Finding the pressure that gives LuNbO4 (P-4m2) a chosen lattice parameter a

The aim here is to find the pressure at which the lattice parameter a of LuNbO4 (P-4m2) reaches 3.5275 Å, to within 0.0020 Å. This was done with calculations using r2SCAN in VASP. For this part of the report, the only settings that could be modelled were 0, 2.5, 5, 7.5 and 10 GPa.

The first run, at 0 GPa, gives 3.5508 Å. It is known that pressure usually shortens the lattice parameters. As the result up to this point was too high, this pointed towards 2.5 GPa, which gave 3.5394 Å.

A linear estimate based on the last two runs gives about 5.1 GPa. The nearest available setting is 5 GPa, and there the result is 3.5286 Å. The result is within the tolerance of the target, so the search finished after three runs.